Using MEAM in LAMMPS, I calculated the volume per atom for one candidate at a time, to find which of 11 crystals that contain iron reaches 11.13 Å³ within 0.02 Å³.

Below is the mean atomic mass of every candidate, which did not need to be calculated:

```
candidate	mean atomic mass (u)
AlFe3 (Fm-3m)	48.63
FeCo3 (Cmmm)	58.16
FeCo (Pmm2)	57.39
Fe2Co3Ni3 (Pmmm)	58.07
FeCoNi6 (Pmm2)	58.37
MnFe4Ni11 (Cm)	57.75
FeNi (Cmmm)	57.27
Fe8Co7Ni (P4/mmm)	57.37
FeCo (Cm)	57.39
MnFe2Co (P2/m)	56.39
FeCoNi (P3m1)	57.82
```

In earlier results for crystals that contain iron, the mean atomic masses and volumes per atom mostly move in opposite directions, a higher mean atomic mass going with a smaller volume per atom. I used this when choosing among the candidates.

The search began with FeNi, which gave 11.52 Å³.

To bring the value down, the next crystal needed a higher mean atomic mass. I took FeCoNi6, with 58.37 u, and the result was 11.14 Å³.

That result identifies the crystal I was looking for, and no further candidates were examined.